### Search among crystals of space group Ama2 for a given band gap

Among 13 crystals of space group Ama2, one is sought whose band gap lies within 0.08 eV of 0.75 eV. The band gap is obtained candidate by candidate from r2SCAN calculations in VASP.

The following table gives, for each candidate, the formation energy as found in earlier calculations.

\begin{tabular}{lr}
\hline
candidate & formation energy (eV/atom) \\
\hline
Mg2AlAgS4 & -1.258 \\
In2CdTe4 & -0.493 \\
AlGaIn2N4 & -0.591 \\
BaMgTe2O7 & -2.026 \\
TaW3 & 0.053 \\
AlCuTe2 & -0.390 \\
Cd2SiSnAs4 & -0.160 \\
GaCuSiSe4 & -0.496 \\
Ag2GePbO4 & -1.057 \\
In2HgTe4 & -0.393 \\
Zn2AlCuTe4 & -0.485 \\
CdCu2SnTeSe3 & -0.393 \\
GaCuS2 & -0.671 \\
\hline
\end{tabular}

The choice is guided by earlier results for crystals of space group Ama2, in which a higher formation energy is mostly accompanied by a smaller band gap.

AlGaIn2N4 is taken first. Its band gap is 1.22 eV. The value lies above the target, so AlCuTe2, whose formation energy of -0.390 eV/atom is higher, is calculated next, giving 0.27 eV. The straight line through the two most recent results meets the target at a formation energy of about -0.492 eV/atom. Nearest of the rest is In2CdTe4, at -0.493 eV/atom, with a result of 0.72 eV. The result falls within the tolerance of the target, so this is the crystal being sought.